At which biaxial strain in the (001) plane does the volume per atom of PbF2 (fluorite) come to 16.817 Å³, within 0.040 Å³? The question was answered with PET-OMAD-S calculations carried out in UPET. Runs are available at -2.4, -1.2, 0, +1.2 and +2.4 % and at no other settings, which means the setting in question can only be one of these.

A first calculation at -1.2 % yields 16.931 Å³.

It is known that stretching a crystal usually gives it more volume. With the current value too high, this pointed the search toward -2.4 %, and the run there gave 16.738 Å³.

The search ended without a setting inside the tolerance. Between the neighbouring settings -2.4 % and -1.2 %, the results bracket 16.817 Å³, yet both miss it by too much. The closest is -2.4 % with 16.738 Å³, while linear interpolation places the target near -1.9 %.